## Search over biaxial strain in the (0001) plane for a wanted minimum direct gap of Mg2ZnO3 (P-3m1)

Runs with HSE06@PBE in GPAW were made to find the biaxial strain in the (0001) plane at which Mg2ZnO3 (P-3m1) had a minimum direct gap of 5.02 eV, within 0.01 eV. These calculations started from structures that had already been relaxed with PBEsol. The workflow allowed runs at -0.75, 0, +0.75 and +1.5 % and at no other settings.

A first calculation was made at 0 %. The result was 5.09 eV. The result was too high. With only one point, the direction was unknown, so -0.75 % was tried next, and it gave 5.15 eV. A straight line through the last two runs reached the target at about +0.87 %. The nearest setting available was +0.75 %, which gave 5.02 eV. With the result within the tolerance around the target of 5.02 eV, the search was complete after three runs.